Calculations with PBE in the unnamed code are used to find the biaxial strain in the (100) plane at which GaPb2SbO6 (P4/mmm) has a band gap of 0.382 eV, to within 0.020 eV. No settings other than -2, -1, 0, +1 and +2 % were considered in the runs.

A first run at -1 % gives 0.553 eV. As the result is too high and its dependence on the setting is not yet known, +1 % is tried as a second point. It yields 0.377 eV. This result lies within the tolerance, so no further runs are made. For exactly 0.382 eV, interpolation between the runs suggests a setting of about +0.94 %.